### Adjusting the share of Pb replaced by Sn to reach a required Debye temperature of CaPb3 (Cu3Au type)

At which share of Pb replaced by Sn does the Debye temperature of CaPb3 (Cu3Au type) come to 129 K, within 2 K? This was determined from SevenNet-l3i5 calculations in SevenNet. Only a fixed set of settings can be used for the runs, namely 0, 33.3, 66.7 and 100 %.

The first run, at 0 %, gives 97 K.

The first run was made at an extreme of the available settings, and its result was too low. Only settings on one side therefore remain, so 33.3 % was tried next. This gave 106 K.

The change was in the right direction but too small, so the next run was made further on, at 100 %. This gives 128 K.

With this, the tolerance is satisfied and the search was stopped.

For reference, the complete set of runs is given below, in the order in which they were performed.

| share replaced (%) | elastic Debye temperature (K) |
|---|---|
| 0 | 97 |
| 33.3 | 106 |
| 100 | 128 |